## Finding the pressure at which Pb3AsPO8 (R3m) reached the lattice parameter c we wanted

The question was at which pressure the lattice parameter c of Pb3AsPO8 (R3m) would reach 19.87 Å, within 0.01 Å, and we answered it with LDA calculations in VASP 6.6.1. Only the settings 0, 2, 4 and 8 GPa are admissible for the calculations.

The first run, at 0 GPa, gave 20.02 Å.

At this point the value was too high. We knew that pressure usually shortens the lattice parameters, so we moved to 4 GPa, which gave 19.87 Å. That landed within the tolerance, which ended the search.